We ask at which biaxial strain in the (001) plane the maximum zone-centre phonon frequency without LO shift of InP (zinc blende) reaches 293.5 cm⁻¹, within 0.8 cm⁻¹, and answer this with calculations using PBE in VASP 6.6.1. Only the settings -2, -1, 0, +1 and +2 % enter the calculations, so the answer must come from among them.

A first run at 0 % returns 283.2 cm⁻¹. We need a second point to find the direction, as the result is too low. At +2 %, the calculation yields 276.7 cm⁻¹. A straight line through the last two runs reaches the target at about -3.2 %. The nearest available setting is -2 %, and it gives 293.4 cm⁻¹. The value now falls within the tolerance, which ends the search after three runs.